## Tuning the lattice parameter b of CrPtTe4 (P2/m) by pressure

At what pressure would the lattice parameter b of CrPtTe4 (P2/m) reach 3.961 Å, within 0.006 Å? Calculations with rev-vdW-DF2 in VASP were used to find out. Only a fixed set of settings was available for the simulations: 0, 2, 4 and 8 GPa.

Starting at 0 GPa, the calculation returned 3.992 Å. With the current value too high, the search drew on a basic fact: pressure usually shortens the lattice parameters. Following it, the next run was made at 4 GPa and gave 3.931 Å. The last two runs, joined by a straight line, pointed to roughly 2.0 GPa. At 2 GPa, the closest setting on offer, the result was 3.960 Å. That was close enough to 3.961 Å, and the search ended after three runs.

The table that follows records all the runs in the order they took place.

| pressure (GPa) | b (Å) |
|---|---|
| 0 | 3.992 |
| 4 | 3.931 |
| 2 | 3.960 |